We look for a crystal among 12 sheets that contain hafnium whose ionisation energy is 5.83 eV, to within 0.06 eV. Each candidate is calculated separately with r2SCAN+D3(BJ), using the unnamed plane-wave code.

For each candidate, the mean nearest-neighbour distance is known from previous calculations, as listed here.

```
candidate           form  mean nearest-neighbour distance (Å)
HfSn3S8         3 layers                               2.5621
Zr2Hf3SeS9  single layer                               2.5541
Hf3Se5S     single layer                               2.6238
Hf3SeS5     single layer                               2.5513
Hf2Te3S     single layer                               2.7018
HfTiSe4         3 layers                               2.5831
HfSe2           4 layers                               2.6688
Hf2TiSe4S2      2 layers                               2.5544
HfW2O8          2 layers                               1.7894
Zr3Hf2S10   single layer                               2.5519
Zr2HfSe6        3 layers                               2.6734
Hf2SeS3         3 layers                               2.5591
```

Previous results for sheets that contain hafnium suggest a rule we can use here: a larger mean nearest-neighbour distance mostly comes with a lower ionisation energy. We pick candidates accordingly.

1. The first candidate is Hf2Te3S. Its ionisation energy comes out as 4.82 eV.
2. The result is below the target. We therefore choose a candidate with a smaller mean nearest-neighbour distance, namely Hf3SeS5 (2.5513 Å), and obtain 6.42 eV.
3. A straight line through the last two results puts the target at a mean nearest-neighbour distance of about 2.6068 Å. Of the remaining candidates, Hf3Se5S (2.6238 Å) comes nearest. It gives 5.96 eV.
4. From a linear estimate through the two most recent results, the target should lie at a mean nearest-neighbour distance of about 2.6443 Å. The next candidate is HfSe2, with 2.6688 Å, and it gives 5.86 eV.

Hence this crystal is the one we set out to find, and the search ends.